Which of the crystals of space group P-3m1 that contain oxygen has the wanted longitudinal speed of sound

Question: which of 12 crystals of space group P-3m1 that contain oxygen has a longitudinal speed of sound of 6.786 km/s, within 0.100 km/s? The longitudinal speed of sound is calculated with SevenNet-l3i5 in SevenNet, one candidate at a time. Earlier calculations give the volume per atom of each candidate:

| candidate | volume per atom (Å³) |
|---|---|
| LaYFe2O6 | 13.78 |
| Ag8O3F | 15.01 |
| La2YAl3O9 | 10.82 |
| Ba8S7O | 31.85 |
| Ba3HfTi2O9 | 13.68 |
| Ba2SrZr3O9 | 15.20 |
| Ag8OF3 | 15.51 |
| BaSr2Hf3O9 | 14.41 |
| Ba2SrTi3O9 | 12.85 |
| ScGa3Cu4O8 | 11.77 |
| ScAlCu2O4 | 11.62 |
| Ba2SrHf3O9 | 14.63 |

Since earlier results for crystals of space group P-3m1 that contain oxygen mostly pair a larger volume per atom with a lower longitudinal speed of sound, the search is guided by the volume per atom.

Starting with BaSr2Hf3O9, the calculation gives 6.153 km/s. Too low, so next a crystal with a smaller volume per atom: ScGa3Cu4O8, at 11.77 Å³. It gives 6.239 km/s. Since the value is too low, the next candidate has a smaller volume per atom: La2YAl3O9, with 10.82 Å³. Result: 7.349 km/s. Since the value is too high, the next candidate has a larger volume per atom: ScAlCu2O4, with 11.62 Å³. Result: 6.769 km/s. This is the crystal sought, and the search stops here after four runs.